Finding the biaxial strain in its plane that gives PbPS3 (single layer) a specified electron affinity

For PbPS3 (single layer), the biaxial strain in its plane is sought at which the electron affinity equals 4.814 eV within a tolerance of 0.020 eV. The calculations are done with PBEsol in PySCF. All calculations use crystal structures that had previously been relaxed with PBE. Only the settings 0, +1, +2 and +4 % are available for the runs.

Starting at 0 %, the calculation gives 4.367 eV.
The first run, at the extreme setting, gave a value that was too low, which leaves only one direction open. The run at +2 % comes next and yields 4.577 eV.
A straight line through the last two runs reaches the target at about +4.3 %. The nearest available setting is +4 %, which gives 4.826 eV.
The result agrees with the target of 4.814 eV within the tolerance, so the search is complete after three runs.